Finding the pressure that gives Li2Te (antifluorite) a chosen lattice parameter a

For Li2Te (antifluorite), we search for the pressure that gives a lattice parameter a of 6.4500 Å, within 0.0080 Å, using RPBE as implemented in ABINIT. We compute this quantity only at 0, 0.5, 1 and 2 GPa.

Starting at 0 GPa, we obtain a value of 6.6021 Å.

So far the value is too high. The known trend that pressure usually shortens the lattice parameters points toward 1 GPa, and the run there produces 6.5191 Å.

A linear estimate from the last two runs puts the target near 1.83 GPa, so we run at 2 GPa, the closest available setting, and obtain 6.4473 Å.

We reach the target at 2 GPa, where the calculation gives 6.4473 Å.